**Finding a target entropy at 298 K among crystals of three elements**

We calculate the entropy at 298 K of 13 crystals of three elements one by one with PET-OMAD-S in UPET 0.3.1 until one lands within 1 J/(K·mol of atoms) of 41 J/(K·mol of atoms).

We already know the volume per atom of each candidate from earlier calculations, listed here.

\begin{tabular}{lr}
\hline
candidate & volume per atom (Å³) \\
\hline
Li9BiSb2 (Immm) & 17.48 \\
Al2CuAu (P2/m) & 14.77 \\
KCdSb (P4/nmm) & 30.99 \\
Ti2VC3 (I4/mmm) & 9.49 \\
LiCu2Ge (Heusler) & 12.22 \\
In3SbAs2 (I-4m2) & 30.30 \\
Al2NiRu (Heusler) & 12.40 \\
Ni4Si5Ge3 (P-43m) & 13.85 \\
ZrSnS4 (I-4) & 28.28 \\
Be4Te3S (P-43m) & 19.97 \\
NaTlO2 (R-3m) & 13.53 \\
Y3AgIr2 (P-3m1) & 20.30 \\
YScCu2 (Heusler) & 18.35 \\
\hline
\end{tabular}

Earlier results for crystals of three elements show that a larger volume per atom mostly goes with a higher entropy at 298 K. This guides the choice of the next candidate. Starting with ZrSnS4, we obtain 36 J/(K·mol of atoms). Below target. Next comes KCdSb, with a larger volume per atom (30.99 Å³), and the result is 47 J/(K·mol of atoms). From the last two results, a linear estimate gives a volume per atom of about 29.51 Å³. The closest candidate left is In3SbAs2 (30.30 Å³), which gives 41 J/(K·mol of atoms). The result lies within the tolerance, so this is the crystal we look for, found after three runs.